In this example we search 13 crystals that contain chromium for one with a maximum zone-centre phonon frequency without LO shift of 937 cm⁻¹, within 20 cm⁻¹. Each candidate's maximum zone-centre phonon frequency without LO shift is calculated in turn with PBEsol in GPAW. Earlier calculations give the mean nearest-neighbour distance for every candidate, as shown here.

```
candidate,structure,mean nearest-neighbour distance (Å)
HfCrFe2,P4/mmm,2.479
CrSi2,P6_222,2.458
CrB2,P6/mmm,1.887
CrIn2O6,P-31m,1.912
Cr2WSi6,C222,2.467
CrIr3,Cu3Au type,2.670
TiCrSi2,Imm2,2.473
CrAlMo,I4mm,2.545
CrAlFe2,Heusler,2.431
Cr3Sn,Pm-3n,2.436
Cr3Ge2,P-6m2,2.331
CrPtTe4,P-3m1,2.681
CrN,rock salt,2.029
```

For crystals that contain chromium, earlier results suggest that the maximum zone-centre phonon frequency without LO shift is mostly lower where the mean nearest-neighbour distance is larger. This is our guide in choosing the next candidate.

The search starts with HfCrFe2, for which we obtain 280 cm⁻¹. We are below the target, so we go to CrB2, whose mean nearest-neighbour distance is smaller at 1.887 Å. This gives 951 cm⁻¹. This is within the tolerance, so this crystal is the one we were looking for.